The task is to find, among 17 crystals that contain tin, one with a minimum direct gap of 2.095 eV ± 0.100 eV. The candidates are calculated one after another with PBEsol in GPAW.

The table below gives the mean nearest-neighbour distance of every candidate, taken from earlier calculations.

```
candidate      structure  mean nearest-neighbour distance (Å)
Si2Sn              I-4m2                                 2.49
BaTi2SnO6          Fm-3m                                 2.14
Si3Ge2SnN8            Pm                                 1.78
ZrTiSn2O6           I4mm                                 2.00
K2GeSnCl6             Pm                                 2.59
ZrNiSn      half-Heusler                                 2.63
CsKSnH6O6             R3                                 1.31
KLaHfSnO6          F-43m                                 2.20
HfSnO4            P4/mmm                                 2.19
Sn2CN4              Aea2                                 1.67
Cs2SnPbBr6          P4/m                                 3.07
Hf3SnO8             Cmmm                                 2.18
SnSiO4             P-3m1                                 1.74
GeSnTeS              R3m                                 2.79
SiGeSn2O8            I-4                                 1.79
SiGeSnSe6             P2                                 2.35
Zr2HfSnO8           C222                                 2.05
```

For crystals that contain tin, earlier results suggest that a larger mean nearest-neighbour distance usually comes with a smaller minimum direct gap, so the choice follows that trend. First, ZrNiSn is calculated, with a minimum direct gap of 0.890 eV. Since the value falls short of the target, we turn to a crystal with a smaller mean nearest-neighbour distance, Hf3SnO8 (2.18 Å). Its result is 2.091 eV. This matches the target of 2.095 eV within the tolerance. The crystal sought has been found.